Searching among crystals of space group P-43m for a target volume per atom

Here the question was which of 10 crystals of space group P-43m reaches a volume per atom of 19.6 Å³, to within 0.4 Å³. The candidates were done one after another with revPBE+D3(BJ) in CP2K.

For each candidate, the mean atomic mass is already known, as listed below.

```
candidate	mean atomic mass (u)
GaB3P4	28.3
GaAl3As4	56.3
Ga4Sb3As	89.9
Al3GaP4	34.3
Cd4Se3S	89.8
Ga4Sb3P	84.4
Cd4SeS3	78.1
Ga3InAs4	78.0
Cd4Te3Se	113.9
Cd4TeSe3	101.8
```

Among crystals of space group P-43m, a higher mean atomic mass has mostly gone with a larger volume per atom in earlier results. I used that to guide the choice. The search begins with Cd4TeSe3. Its volume per atom is 29.8 Å³. The result is above the target. I therefore moved to a crystal with a lower mean atomic mass, namely GaAl3As4 (56.3 u), which gives 22.3 Å³. From a linear estimate based on the last two results, a mean atomic mass of about 39.9 u is needed. Among the remaining crystals Al3GaP4, at 34.3 u, is nearest to that. It gives 19.8 Å³. This crystal is the answer, since its result is within the tolerance of the target.